**Finding a crystal with a given elastic constant C12 among crystals that contain silver**

We search 9 crystals that contain silver for one with an elastic constant C12 of 151.5 GPa, within 3.0 GPa. One candidate at a time is calculated with PBEsol in the unnamed plane-wave code.

Each candidate's formation energy is known from earlier calculations. The values are:

| candidate | structure | formation energy (eV/atom) |
|---|---|---|
| CuAg3 | Cu3Au type | 0.0725 |
| CdAg2Au | P-3m1 | -0.0397 |
| CuAgRhIr | P3m1 | 0.1594 |
| TiAgPt2 | P-6m2 | -0.4260 |
| Cu2AgRh | P3m1 | 0.1449 |
| LiCdAgSiS4 | I-4 | -0.7361 |
| AlCuAg2 | P3m1 | -0.0229 |
| Al3CuAg | P3m1 | -0.0689 |
| ZrAlCuAg | P4mm | -0.2056 |

For crystals that contain silver, earlier results give a useful rule: when the formation energy is higher, the elastic constant C12 is mostly higher too. The choice below follows this rule. The first candidate is ZrAlCuAg. Its elastic constant C12 comes out as 109.7 GPa. The result is below the target. The next choice is a crystal with a higher formation energy: CuAgRhIr, at 0.1594 eV/atom. It gives 165.6 GPa. Linear estimate: a formation energy of about 0.0673 eV/atom. Nearest candidate left: CuAg3, with 0.0725 eV/atom. Result: 114.4 GPa. From the last two results, a straight line points to a formation energy near 0.1355 eV/atom. Cu2AgRh is nearest among those left, with 0.1449 eV/atom, and gives 151.8 GPa. This crystal meets the target of 151.5 GPa within the tolerance. The search ends here, after four runs.